The question is at which pressure the lattice parameter c of Si5SnC6 (P3m1) reaches 15.5361 Å, within 0.0070 Å. I answered it with PBEsol calculations in the unnamed code. Only 0, 1.5, 3, 4.5 and 6 GPa are available as settings for the runs.

The first run, at 4.5 GPa, gives 15.4667 Å. So far the value is too low. The next setting follows from the fact that pressure usually shortens the lattice parameters, which points to 3 GPa. Its result is 15.5009 Å. Drawing a straight line through the last two results gives roughly 1.5 GPa. The next run is at 1.5 GPa, the nearest available setting, and gives 15.5362 Å. With this result inside the tolerance, the search is complete after three runs.